At which biaxial strain in the (100) plane the volume per atom of Zn2CdO3 (Imm2) reaches 13.865 Å³, within 0.020 Å³, is determined below by a series of PBE calculations in VASP. The available runs are restricted to the settings -0.75, 0, +0.75 and +1.5 %.

The first run, at +1.5 %, gives 13.982 Å³.
The last value was too high. Because stretching a crystal usually gives it more volume, the search continued at 0 %, where the value is 13.770 Å³.
From the last two runs, a linear estimate puts the target at approximately +0.67 %. The next run is therefore at +0.75 %, the nearest setting available, and gives 13.874 Å³.
This lies within the tolerance, and the search is complete after three runs.